Problem: which of 13 crystals that contain indium has an effective electron mass of 0.11 mₑ, within 0.02 mₑ? The effective electron mass is calculated with PBEsol in SIESTA 5.4.2, one candidate at a time.

Earlier calculations give the following values of minimum direct gap for the candidates.

<table>
<tr><th>candidate</th><th>structure</th><th>minimum direct gap (eV)</th></tr>
<tr><td>GaInHgSe4</td><td>Aem2</td><td>0.405</td></tr>
<tr><td>GaInCdSe4</td><td>I-4</td><td>1.040</td></tr>
<tr><td>Sc6AlInN8</td><td>C2/m</td><td>0.483</td></tr>
<tr><td>YGaIn2O6</td><td>R3</td><td>2.326</td></tr>
<tr><td>LuInSi2O7</td><td>C2</td><td>3.377</td></tr>
<tr><td>YInN2</td><td>R-3m</td><td>1.777</td></tr>
<tr><td>GaInCdO4</td><td>R3m</td><td>0.598</td></tr>
<tr><td>ScAl2InN4</td><td>P3m1</td><td>1.772</td></tr>
<tr><td>GaInHgTe4</td><td>I-4</td><td>0.729</td></tr>
<tr><td>VInO4</td><td>I4_1/a</td><td>1.626</td></tr>
<tr><td>Ga5InAs4P2</td><td>R3</td><td>0.554</td></tr>
<tr><td>InPS4</td><td>I-4</td><td>2.227</td></tr>
<tr><td>AlGaIn2N4</td><td>P3m1</td><td>0.696</td></tr>
</table>

For crystals that contain indium, earlier results suggest that a larger minimum direct gap mostly comes with a larger effective electron mass. The candidates are picked with this in mind.

1. Starting with Ga5InAs4P2, the result is 0.06 mₑ.
2. Too low. Next is GaInHgTe4, chosen for its larger minimum direct gap of 0.729 eV, and it gives 0.07 mₑ.
3. Since the value is too low, the search moves to a larger minimum direct gap. The choice is GaInCdSe4 (1.040 eV), which gives 0.11 mₑ.

Since this result meets the target within the tolerance, this crystal is the answer.